We searched 12 crystals of space group Im-3m for a bulk modulus of 63.94 GPa (within 9.00 GPa). The bulk modulus of each candidate was computed in turn with MACE-MPA-0 in MACE. We start from the volume per atom values of the candidates, which earlier calculations have already provided.

```
candidate,volume per atom (Å³)
V7Pt,13.6
Cs4SnPb3Br12,42.9
Ca3Au8,23.3
AgTe3,29.0
Fe7W,12.1
Ga4Co3Ir,12.7
Mn3FeRu12,13.5
CoW7,15.6
Al4Ni3Cu,12.2
Ta7W,17.9
Ba4Hf3NbO12,14.8
Ca12SiSn3O4,22.8
```

We are guided by earlier results for crystals of space group Im-3m, in which a larger volume per atom mostly came with a lower bulk modulus.

First in line is Ba4Hf3NbO12. Its bulk modulus is 158.12 GPa. This is too high, so we turn to a crystal with a larger volume per atom: Ca3Au8, whose volume per atom is 23.3 Å³. It gives 41.68 GPa. From a linear estimate based on the last two results, the target corresponds to a volume per atom near 21.7 Å³. The closest remaining candidate is Ca12SiSn3O4 (22.8 Å³), which yields 60.12 GPa. This meets the target of 63.94 GPa within the tolerance, so the search ends with this crystal.